At which isotropic strain does the energy above the undeformed crystal of CdS (wurtzite) come to 42 meV/atom, within 2 meV/atom? This was answered with PBEsol calculations in the unnamed code. Runs were possible only at -3, -2.4, -1.8, -1.2 and -0.6 %.

Run 1 was made at -2.4 % and gave 27 meV/atom. The value so far was too low. Since the energy rises as the crystal is deformed further, the next run used -3 %, which gave 43 meV/atom. The tolerance was met at this point, and the search for 42 meV/atom was complete.